Here we have 11 point defects in crystals that contain selenium. We want one whose change in volume per atom is 0.52 %, give or take 0.10 %. The runs use PBE+D3(BJ) in GPAW 26.7.0, one candidate at a time. Below is the distance to the site's neighbours of each candidate, as found in earlier calculations.

```
candidate    crystal structure                                            defect  mean distance to neighbours (Å)
SnSe2                CdI2 type                        Sb-doped, cell of 27 atoms                             2.77
TaMoSe3S                  P3m1  16.7% As, +1% biaxial strain in the (0001) plane                             2.72
TiSn2Se6                 P-3m1                        Bi-doped, cell of 36 atoms                             2.82
Sn3Se5S                   P3m1                        As-doped, cell of 36 atoms                             2.74
WSeS                     P-6m2                                            25% Cl                             2.58
ZrSe2                CdI2 type                         I-doped, cell of 27 atoms                             2.97
W2Mo2Se7S                   Pm                         P-doped, cell of 24 atoms                             2.40
TiSn3Se4S4                P3m1                        Al-doped, cell of 36 atoms                             2.56
Nb2Se3S                   P3m1                        As-doped, cell of 24 atoms                             2.56
TaMoSe2S2                P-6m2                         P-doped, cell of 24 atoms                             2.46
Bi2Sb2Se3S3                R3m                        Cl-doped, cell of 30 atoms                             3.09
```

For point defects in crystals that contain selenium, earlier results link distance to the site's neighbours and change in volume per atom. Where the distance to the site's neighbours is larger, the change in volume per atom is mostly larger too. This helps us pick candidates.

Our first choice is Cl-doped Bi2Sb2Se3S3. The calculated change in volume per atom is 0.97 %.

The result is too high. A crystal with a smaller distance to the site's neighbours should help. We choose I-doped ZrSe2, at 2.97 Å, and get 1.60 %.

This goes against our guide. The result for I-doped ZrSe2 is further from the target. Clearly the distance to the site's neighbours does not decide everything. The search goes on. As the last result is too high, Sb-doped SnSe2, with a smaller distance to the site's neighbours (2.77 Å), was calculated next and gave 0.36 %.

A linear estimate through the two most recent results gives a distance to the site's neighbours of about 2.80 Å. Of the candidates still available, Bi-doped TiSn2Se6 lies nearest at 2.82 Å, and its result is 0.47 %.

This crystal meets the target of 0.52 %. The search ends after four runs.